Task: which of 10 crystals of space group I4/mmm has a density of 20.66 g/cm³, within 0.80 g/cm³? We calculate the density with r2SCAN in VASP 6.6.1, one candidate at a time.

Each candidate has a known mean atomic mass. You find it in the following table.

| candidate | mean atomic mass (u) |
|---|---|
| CsH | 67.0 |
| Ir | 192.2 |
| NaH | 12.0 |
| Na | 23.0 |
| Pt | 195.1 |
| Ti3Pt5 | 139.9 |
| W | 183.8 |
| NbAg3 | 104.1 |
| K | 39.1 |
| CaFe2As2 | 60.3 |

We use a trend from earlier results. In crystals of space group I4/mmm, a higher mean atomic mass usually comes with a higher density.

1. The search begins with NaH, which gives 1.45 g/cm³.
2. The result is too low. Next comes a crystal with a higher mean atomic mass. We take W (183.8 u) and get 18.74 g/cm³.
3. This falls short. We try Pt, with a higher mean atomic mass of 195.1 u. It gives 20.95 g/cm³.

This value is close enough to 20.66 g/cm³. We have found our crystal.